Which of the crystals that contain zinc has the formation energy we want?

Among 9 crystals that contain zinc, the aim is one with a formation energy of -0.6222 eV/atom, give or take 0.0600 eV/atom. The formation energy is calculated with PBE in the unnamed plane-wave code for one candidate after another. The table below lists the mean nearest-neighbour distance of each candidate, taken from earlier calculations.

```
candidate      structure  mean nearest-neighbour distance (Å)
ZnBe3TeSe2S           Cm                               2.2558
Zn2AlGaIn2O8         R3m                               1.9861
Ba2YZn4O8           Cmmm                               2.1115
MgZn2Te3            P3m1                               2.6967
TiZn3         Cu3Au type                               2.7729
Mg3ZnIn2           P-62m                               3.0198
Mg2ZnSi3N6            Cm                               1.7902
ZnCoO2                Cm                               1.9736
ZnCdSn2O6             R3                               2.0823
```

Among crystals that contain zinc, a larger mean nearest-neighbour distance has mostly gone together with a higher formation energy in earlier results, and that pattern guides the search.

1. The search starts with Mg2ZnSi3N6, which gives -0.6867 eV/atom.
2. Below the target, then. Next in line is ZnCoO2, chosen for its larger mean nearest-neighbour distance of 1.9736 Å, and it gives -1.0149 eV/atom.
3. The result for ZnCoO2 moved away from the target, against the rule of thumb, so mean nearest-neighbour distance is not all that counts. The search goes on. Since the value is below the target, ZnBe3TeSe2S follows, its mean nearest-neighbour distance of 2.2558 Å being larger. It returns -0.6627 eV/atom.

That matches the target of -0.6222 eV/atom, so this crystal is the one sought.